A target effective electron mass among crystals of four elements

Target: an effective electron mass of 0.74 mₑ, within 0.05 mₑ, among 13 crystals of four elements. Each candidate is calculated with mBJ in VASP 6.6.1, one after the other. A prior relaxation with r2SCAN provided the crystal structures for these calculations.

Earlier calculations provide the band gap for the candidates as follows.

| candidate | structure | band gap (eV) |
|---|---|---|
| Cs2LiLuCl6 | R-3m | 6.803 |
| Sr3HfPb2O9 | Cmmm | 1.432 |
| SrCa2Ti3O9 | Amm2 | 3.043 |
| Al8In2Sb5P5 | Cm | 1.037 |
| BaHfGa2O6 | P4/mmm | 3.030 |
| NaLiB2C2 | P-3m1 | 2.108 |
| Ca2NiWO6 | I4/m | 2.945 |
| Zn3CdHgSe5 | Imm2 | 1.722 |
| Lu4Cu4Se7S | Imm2 | 1.868 |
| SiGe2SnO8 | C2 | 5.197 |
| AlGaIn3N5 | R3m | 1.224 |
| Ba2ZrPbO6 | P4/mmm | 1.033 |
| ScTaPb2O6 | Pmm2 | 3.552 |

Earlier results for crystals of four elements show that those with a larger band gap mostly have a larger effective electron mass. The search uses this to choose the next candidate. Calculation of Al8In2Sb5P5 comes first and gives 0.44 mₑ. The result is too low, so the next candidate has a larger band gap: NaLiB2C2, with 2.108 eV. It gives 0.57 mₑ. From the last two results, a linear estimate puts the target at about 3.509 eV in band gap. Among those left, ScTaPb2O6 is nearest at 3.552 eV, and its result is 0.39 mₑ. Contrary to the rule of thumb, ScTaPb2O6 lies further from the target, which shows that band gap alone does not decide. The search goes on. Since the value is below the target, a crystal with a larger band gap is chosen next. This is SiGe2SnO8, at 5.197 eV, and it gives 0.78 mₑ. The result is close enough to the target, and the search stops at this crystal.